This section follows a search for the strain along [010] under uniaxial stress that gives TiSi2 (Cmcm) a volume per atom of 14.22 Å³, within 0.01 Å³, the volume per atom being calculated with PET-OMat-S in UPET. Only the settings -3, -2, -1 and 0 % are open to calculation, which means that the value in question has to be located within this fixed set.

The search opens with a run at 0 %, which gives 14.39 Å³. It is known that stretching a crystal usually gives it more volume. With the current value too high, this fixes the side on which the search must continue, and the run with -1 % returned 14.31 Å³. The last two runs, joined by a straight line, suggest that the target is reached at about -2.1 %. We therefore take -2 %, the nearest setting, and obtain 14.21 Å³. This lies within the tolerance, and the search ends here.